To find which of 10 crystals of space group P4/mmm reaches a Fermi velocity of 7.5 ×10⁵ m/s within 0.2 ×10⁵ m/s, calculations with RPBE in VASP 6.6.1 are made candidate by candidate.

The volume per atom of each candidate is known from earlier calculations and is listed below.

```
candidate  volume per atom (Å³)
AgSbSe2                  24.797
AlGaCo2                  12.069
PtIrSi2                  14.202
Ti2MnRh                  14.287
MnFe3                    11.525
Al2PtIr                  14.504
TiAl                     16.586
GaInTe2                  29.832
Ti2MnIr                  14.317
RhMo                     14.980
```

Since earlier results for crystals of space group P4/mmm show a larger volume per atom mostly going with a higher Fermi velocity, the candidates are chosen accordingly. Calculated first, AlGaCo2 gives 2.5 ×10⁵ m/s. Too low a result calls for a larger volume per atom, and AgSbSe2, with 24.797 Å³, gives 4.0 ×10⁵ m/s. With the result below the target, GaInTe2 is chosen for its larger volume per atom of 29.832 Å³. It gives 7.6 ×10⁵ m/s. Since this is within the tolerance of the target value, this crystal is the one that was looked for, found after three runs.